The aim is to find, among 9 crystals that contain lithium, one whose minimum direct gap is 1.694 eV within 0.200 eV. Candidates are done one at a time, with PBEsol in Quantum ESPRESSO 7.5.

Earlier calculations give the volume per atom for each candidate. They are listed below.

```
candidate  structure  volume per atom (Å³)
LiBF4          P-43m                  10.0
Li5AsO         F-43m                  15.0
LiSi2N3       Cmc2_1                   9.7
Li4HN         I4_1/a                   9.5
Li3BN2      I4_1/amd                   9.2
Li2P2C        I4/mmm                  23.5
LiIO4         I4_1/a                  12.1
Li2AgSb        F-43m                  17.5
LiLaW2S8         I-4                  23.1
```

Earlier results on crystals that contain lithium give a trend. Where the volume per atom is larger, the minimum direct gap is mostly smaller. The choice of candidate follows it.

The first calculation, for Li5AsO, gives 0.469 eV.

That is too low. The next candidate has a smaller volume per atom. It is LiIO4, at 12.1 Å³, and it gives 1.639 eV.

This is the crystal sought. The search took two runs.